### Finding the biaxial strain in the (11-20) plane that gives LiAlO2 (R-3m) a chosen minimum direct gap

For LiAlO2 (R-3m), we search for the biaxial strain in the (11-20) plane that brings the minimum direct gap to 7.698 eV, accepting any result within 0.020 eV. All runs use SCAN in VASP. The structures were not relaxed with the method used for these calculations. They come from an earlier relaxation with LDA. Runs are available at -0.5, 0, +0.5 and +1 % and at no other settings.

A first calculation at 0 % returns 7.847 eV. This is too high. With a single run we cannot tell which direction to move, so a second run is made at -0.5 %. It gives 7.904 eV. A straight line through the last two runs reaches the target at about +1.31 %. The nearest available setting is +1 %, which gives 7.633 eV. The linear estimate from the last two runs is about +0.64 %. The nearest setting we can use is +0.5 %, and it gives 7.747 eV. The target of 7.698 eV is bracketed by the results of the adjacent settings +0.5 % and +1 %, and neither result lies within the tolerance. This ends the search without a match. The best available is +0.5 %, with 7.747 eV, while a straight line between the two results gives about +0.71 % as the setting that would reach the target.